We determine the strain along [11-20] under uniaxial stress at which the band gap of GaSe (R3m) reaches 1.426 eV to within 0.006 eV, using HLE17 calculations in VASP. Structural relaxation was carried out beforehand at the HSE06+D3 level. No settings other than 0, +0.5, +1 and +1.5 % were included in the calculations.

Starting at 0 %, we obtain 1.502 eV.

The starting setting lay at the end of the available range and produced a value that was too high. Only settings on one side are thus admissible, and +1 %, tested next, gives 1.427 eV.

The target of 1.426 eV is reached at +1 %, where the value is 1.427 eV. In total, two runs were needed.